Among 13 crystals that contain scandium, a crystal is sought whose band gap equals 2.650 eV, within 0.100 eV. Each candidate is calculated in turn with r2SCAN in VASP.

Values of the mean nearest-neighbour distance, taken from earlier calculations, are shown for every candidate in the table.

| candidate | mean nearest-neighbour distance (Å) |
|---|---|
| YSc3Al2N6 (P-3m1) | 2.1931 |
| CuScO2 (P6_3/mmc) | 1.9020 |
| YScAl2N4 (C2/m) | 2.1098 |
| Sc9InSn2B3 (P-3m1) | 2.5226 |
| YSc4BN6 (P2/m) | 2.1175 |
| YSc4Ga2N7 (Cm) | 2.1127 |
| Sc6TlSnB2 (Fm-3m) | 2.5254 |
| ScMn3S4 (Pm-3m) | 2.6006 |
| ScAg (P4/nmm) | 2.9025 |
| Sc3Ga2InN6 (C2) | 2.1820 |
| Sc5Ga3 (P6_3/mcm) | 2.8305 |
| BaSc2HfO6 (P4/mmm) | 2.1383 |
| MgSc2O4 (I4/mmm) | 1.8904 |

Among crystals that contain scandium, a larger mean nearest-neighbour distance has mostly gone with a smaller band gap in earlier results. The choice of candidate follows this.

First in line is YSc4Ga2N7. Its calculated band gap is 1.053 eV. Because the last result is too low, MgSc2O4 is chosen next for its smaller mean nearest-neighbour distance, 1.8904 Å. It yields 2.895 eV. A linear estimate puts the target at a mean nearest-neighbour distance of about 1.9200 Å. Of the remaining crystals, CuScO2 is nearest, at 1.9020 Å, and it yields 2.620 eV. The result matches the target of 2.650 eV within the tolerance, so this is the crystal that was looked for.